There are 14 crystals that contain zinc to choose from. We look for one with a maximum atomic spin moment of 2.4 μB, within 0.1 μB, calculating one candidate at a time with PBE in VASP 6.6.1.

Earlier calculations give the mean nearest-neighbour distance of every candidate. These values are collected in the following table.

```json
[
  {"candidate": "MgZn4CuO6", "structure": "P3m1", "mean nearest-neighbour distance (Å)": 1.9903},
  {"candidate": "ZnFe6Si", "structure": "P2/m", "mean nearest-neighbour distance (Å)": 2.4388},
  {"candidate": "MnZnH4", "structure": "Cmmm", "mean nearest-neighbour distance (Å)": 1.7560},
  {"candidate": "ZnNiSi2O6", "structure": "C2/c", "mean nearest-neighbour distance (Å)": 1.7104},
  {"candidate": "Mn4ZnCdS8", "structure": "F-43m", "mean nearest-neighbour distance (Å)": 2.3525},
  {"candidate": "Zn2Co3Ni3C2", "structure": "R-3m", "mean nearest-neighbour distance (Å)": 2.0269},
  {"candidate": "ErZn5", "structure": "P6/mmm", "mean nearest-neighbour distance (Å)": 2.6976},
  {"candidate": "Mn3Zn2In", "structure": "P4/mmm", "mean nearest-neighbour distance (Å)": 2.6741},
  {"candidate": "MgZn3Cu2O6", "structure": "R3", "mean nearest-neighbour distance (Å)": 1.9819},
  {"candidate": "Zn4CuO5", "structure": "I-4m2", "mean nearest-neighbour distance (Å)": 1.9962},
  {"candidate": "CaNdTaZnO6", "structure": "F-43m", "mean nearest-neighbour distance (Å)": 2.1459},
  {"candidate": "Sr3ZnFe2O6", "structure": "P4/mmm", "mean nearest-neighbour distance (Å)": 2.1500},
  {"candidate": "TiZnH6", "structure": "Imma", "mean nearest-neighbour distance (Å)": 1.4028},
  {"candidate": "Mn2ZnSe4", "structure": "spinel", "mean nearest-neighbour distance (Å)": 2.5095}
]
```

Among crystals that contain zinc, a larger mean nearest-neighbour distance has mostly gone with a larger maximum atomic spin moment in earlier results. The search uses this to choose among the candidates.

Starting with Zn2Co3Ni3C2, we obtain 0.1 μB. Since the value is too low, the next candidate should have a larger mean nearest-neighbour distance. For ErZn5 (2.6976 Å), the result is 2.4 μB. The result falls within the tolerance around the target. This crystal is therefore the one looked for, found after two runs.